**Screening crystals that contain chlorine for a target band gap**

Which of 10 crystals that contain chlorine has a band gap of 5.3 eV, within 0.2 eV, is determined by calculating the band gap of one candidate at a time with WC in GPAW 26.7.0. Before these calculations, all structures were relaxed with PBE.

The candidates and their known mean atomic mass are listed below.

| candidate | structure | mean atomic mass (u) |
|---|---|---|
| ZnSiCl6 | R-3 | 38 |
| Cu2SnP2Cl2 | Fmm2 | 54 |
| CsKSnCl6 | F-43m | 56 |
| Sn2SbCl | R-3m | 99 |
| Ag10P2S8I3Cl | Cm | 76 |
| ZnGeCl6 | R-3 | 44 |
| ZnPbCl6 | R-3 | 61 |
| Ti2Pb2P3Cl3 | P-6m2 | 71 |
| K2BrCl | P4/mmm | 48 |
| MgH4Cl2O2 | C2/m | 15 |

Earlier results show that for crystals that contain chlorine the band gap is mostly smaller when the mean atomic mass is higher. The choice of candidates follows this trend.

1. The first candidate is Ag10P2S8I3Cl, with a calculated band gap of 1.1 eV.
2. As the result lies below the target, ZnSiCl6 is chosen next for its lower mean atomic mass of 38 u. It yields 2.1 eV.
3. Since the value falls short of the target, the search moves to a lower mean atomic mass and takes MgH4Cl2O2 (15 u). Its result is 5.4 eV.

With this result the target of 5.3 eV is met within the tolerance, and the search among the crystals ends here.